**Setting the uniaxial stress of Mn2NiCuSb2 (R3m) by adjustment of strain along [0001] under uniaxial stress**

This memo describes a search for the strain along [0001] under uniaxial stress at which Mn2NiCuSb2 (R3m) has a uniaxial stress of -2.00 GPa, with a tolerance of 0.20 GPa. The calculations use PET-OMat-S in UPET 0.3.1. Only the following settings can be evaluated: -1.6, -0.8, +0.8 and +1.6 %.

At -0.8 %, the initial run gives -0.96 GPa. At this stage the result is too high. It is known that more stretching needs more tensile stress. The search therefore moves to -1.6 %, where the value is -1.90 GPa. The result agrees with the target of -2.00 GPa within the tolerance, so no further runs are needed.